A search among crystals that contain antimony for a prescribed mean nearest-neighbour distance

This study searches 14 crystals that contain antimony for a mean nearest-neighbour distance of 2.44 Å within 0.04 Å. Each candidate is evaluated in turn with r2SCAN as implemented in the unnamed plane-wave code.

The table below lists the previously known mean atomic mass of each candidate.

| candidate | structure | mean atomic mass (u) |
|---|---|---|
| GeBiSbTe4 | I-4m2 | 130.5 |
| Y3Sc2InSb6 | P3m1 | 100.2 |
| NbIn2SbO8 | Cm | 47.7 |
| B5SbAsP3 | R3m | 34.4 |
| Al3GaSbAs2P | Pm | 56.7 |
| CuPdSnSb | P3m1 | 102.6 |
| BaSb2O6 | P-31m | 53.0 |
| Ga7Sb3As4 | R3m | 82.4 |
| NaCa2Sb3O10 | P4/mmm | 39.3 |
| AlGa2SbP2 | Imm2 | 58.4 |
| Ga3InSb4 | P3m1 | 101.4 |
| InCu2Sb | P-6m2 | 90.9 |
| Al5GaIn2Sb4As4 | P1 | 76.3 |
| NaScBi2Sb2 | Pm | 121.6 |

The choice of candidates is guided by the observation, from earlier results for crystals that contain antimony, that a higher mean atomic mass tends to coincide with a larger mean nearest-neighbour distance. The initial calculation, for NaScBi2Sb2, returns a mean nearest-neighbour distance of 3.12 Å. As this exceeds the target, a crystal with a lower mean atomic mass is chosen next: Al5GaIn2Sb4As4, with 76.3 u, which gives 2.54 Å. Joining the two most recent results with a straight line indicates a mean atomic mass of roughly 68.5 u. AlGa2SbP2, at 58.4 u, is the closest remaining choice and returns 2.43 Å. This crystal therefore meets the criterion of 2.44 Å, and the search concludes after three runs.